**On the biaxial strain in the (0001) plane required for a given mean nearest-neighbour distance of In6SbAs2P3 (P31m)**

The aim is to find the biaxial strain in the (0001) plane at which the mean nearest-neighbour distance of In6SbAs2P3 (P31m) equals 2.614 Å, within a tolerance of 0.001 Å. The calculations use GFN1-xTB in tblite. The set of settings at which calculations were possible is limited to -2, -1, 0, +1 and +2 %.

At −1 %, the initial run yields 2.599 Å. At this stage the result is too low. It is known that stretching a crystal usually moves its atoms apart, and the search therefore moves to 0 %. This setting gives 2.606 Å. On a linear estimate from the last two points, the target should be reached at roughly +1.1 %. At +1 %, the nearest setting available, the calculation gives 2.614 Å. This value meets the target of 2.614 Å within the tolerance, so no further runs are required.